Target: a volume per atom of 22.093 Å³ ± 0.020 Å³ for PtSn2 (fluorite). The setting varied is biaxial strain in the (001) plane, and each run is a PBEsol calculation in VASP. The available settings are limited to -2.4, -1.6, -0.8 and 0 %.

Run 1 is at 0 % and gives 22.383 Å³.

The value so far is too high. Since stretching a crystal usually gives it more volume, the next run used −1.6 %, which gave 22.101 Å³.

This meets the target within the tolerance, and the search finished after two runs.